Calculations with vdW-DF in SIESTA serve to locate the pressure at which SiC (P6_3mc) reaches a mean nearest-neighbour distance of 1.8798 Å, within 0.0030 Å. Only the settings 0, 5, 10 and 15 GPa were available for the runs.

A first run is made at 0 GPa and gives 1.9131 Å. So far the result is too high, and because pressure usually brings the atoms closer together, the search moves to 10 GPa. There the calculation gives 1.8846 Å.

Since the value moved toward the target without reaching it, the setting is pushed on to 15 GPa. The result is 1.8718 Å. Between 10 GPa and 15 GPa, two neighbouring settings, the result passes through 1.8798 Å, but neither one lies within the tolerance. The nearest result is 1.8846 Å for 10 GPa. A straight line between them would reach the target at roughly 11.9 GPa.